Target band gap: 1.1 eV, within 0.2 eV. Candidates: 11 crystals that contain aluminium. Calculated one by one, PBEsol+D3, GPAW 26.7.0. Note on geometry. Relaxed earlier with PBEsol, a different method.

Known mean atomic mass for each candidate:

```
candidate          mean atomic mass (u)
Al2SbAs (R3m)                     62.66
AlIn (R-3m)                       70.90
AlIn3N4 (Pm-3m)                   53.43
Al4Bi2SbP (I-42m)                 84.83
SrMg2Al (P4/mmm)                  40.80
MgAlGaO4 (Imma)                   26.43
AlGa2InSbP3 (Pm)                  61.99
Al3GaO6 (R32)                     24.67
AlGa5As3P3 (Cm)                   57.77
AlGaCu6 (Pmm2)                    59.75
LiAl4Cu3O8 (C2)                   27.09
```

Among crystals that contain aluminium, earlier results link a higher mean atomic mass to a smaller band gap in most cases. The choice follows this. Started with MgAlGaO4. Got 4.0 eV. The value is too high. With a higher mean atomic mass of 61.99 u, AlGa2InSbP3 is next and gives 0.0 eV. Linear estimate for mean atomic mass: 52.21 u. AlIn3N4 is closest among those left, with 53.43 u. Value 0.5 eV. Linear estimate: mean atomic mass near 43.16 u. Nearest remaining candidate is SrMg2Al, at 40.80 u. Got 0.0 eV. Result for SrMg2Al went the wrong way. Mean atomic mass alone does not decide it. Continuing. Under target, so lower mean atomic mass next. Candidate LiAl4Cu3O8, mean atomic mass 27.09 u. Result: 1.2 eV. That matches the target of 1.1 eV. This is the crystal we looked for.